A formation energy of −0.275 eV/atom, within 0.060 eV/atom, is the target for a search among 15 crystals that contain zinc. Each candidate is calculated in turn with SevenNet-0 in SevenNet 0.13.0.

The table below lists the mean nearest-neighbour distance of each candidate, taken from earlier calculations.

```
candidate	structure	mean nearest-neighbour distance (Å)
Zn2SeS	P6_3mc	2.3921
MgZn2SnO4	P-42m	2.0625
ZnCd4HgS6	Cm	2.5029
Zn2SiO4	Pbam	1.8722
Mg2ZnCd2Te5	R3m	2.7881
Zn4TeSe3	P3m1	2.5096
Zn2HgTe2Se	P3m1	2.6528
Th2Zn	I4/mcm	3.0578
ZrZn3	Cu3Au type	2.8770
ZnPbTe2	R-3m	3.0120
Na2MnZnAs2	P-4m2	2.7613
InGaZnO4	R3m	2.0110
ZnCdO2	R-3m	2.2443
Mg3ZnO4	P2/m	2.1247
Zn2CdSeS2	P3m1	2.4329
```

For crystals that contain zinc, earlier results indicate that the formation energy is mostly higher where the mean nearest-neighbour distance is larger. Candidates are chosen accordingly.

A value of −2.387 eV/atom is calculated for the first candidate, Mg3ZnO4. With the result too low, Th2Zn is calculated next, as its mean nearest-neighbour distance of 3.0578 Å is larger. The value obtained is −0.159 eV/atom. A straight line through the last two results puts the target at a mean nearest-neighbour distance of about 3.0092 Å. Of the remaining candidates, ZnPbTe2 comes nearest (3.0120 Å) and gives −0.318 eV/atom. The result for ZnPbTe2, −0.318 eV/atom, meets the target.